The question: which of 10 films with (101) faces that contain platinum has a density of states near the Fermi level of 0.88 states/eV per atom, within 0.03 states/eV per atom? The density of states near the Fermi level is calculated with PBEsol in VASP, for one candidate at a time. Earlier calculations give the mean nearest-neighbour distance of each candidate. They are listed below.

```
candidate,crystal structure,film,mean nearest-neighbour distance (Å)
Pt2Si(101),I4/mmm,9.8 Å,2.3938
AuPd3Pt2(101),–,"14 Å, Au at the surface",2.7353
AlPt3(101),I4/mcm,4.5 Å,2.6204
AuPt(101),P4/mmm,3.7 Å,2.6935
Pd3Pt2Ru(101),–,"14 Å, Ru at the surface",2.6678
CoPd3Pt2(101),–,"14 Å, Co at the surface",2.6410
Fe3Ni5Pt2(101),–,"10 Å, Pt at the surface",2.4631
Ni3Pt2Mo5(101),–,"11 Å, Pt at the surface",2.5296
PdPt(101),–,"14 Å, Pt at the surface",2.7323
FePt(101),P4/mmm,8.7 Å,2.6053
```

Earlier work on films with (101) faces that contain platinum helps here. In those crystals, the density of states near the Fermi level mostly rises as the mean nearest-neighbour distance rises. So we pick candidates accordingly. Our first choice is Pd3Pt2Ru(101). The calculation gives 1.72 states/eV per atom. The result is above the target. We move to Fe3Ni5Pt2(101), with a smaller mean nearest-neighbour distance of 2.4631 Å. Its result is 0.86 states/eV per atom. That matches 0.88 states/eV per atom. The search ends after two runs.